### Selecting from crystals that contain silver by mean nearest-neighbour distance

Which of 11 crystals that contain silver has a mean nearest-neighbour distance of 2.3399 Å within 0.0400 Å? The mean nearest-neighbour distance is calculated with r2SCAN in VASP 6.6.1, one candidate at a time.

Each candidate's mean atomic mass, already known, is listed in the table.

```
candidate     structure  mean atomic mass (u)
Ag2Se              Cmcm                  98.2
AgW                Pmma                 145.9
Zn2GaAgS4          Aem2                  54.6
In2Cu3Ag           Amm2                  88.0
NbAg          CsCl type                 100.4
NaAl2Ag3B2S8         C2                  42.4
AgAu2Sn           P-6m2                 155.1
Ag2Te              Cmcm                 114.4
AgPO3               R3m                  37.4
Ag2PdH2          I4/mmm                  64.8
Cs2NaAgF6         Fm-3m                  51.1
```

The choice uses the trend found earlier for crystals that contain silver: a higher mean atomic mass mostly comes with a larger mean nearest-neighbour distance.

1. We start with NbAg, whose mean nearest-neighbour distance comes out as 2.8504 Å.
2. The value exceeds the target, so Cs2NaAgF6, with a lower mean atomic mass of 51.1 u, comes next and gives 2.3284 Å.

It is thus the crystal sought, identified after two runs.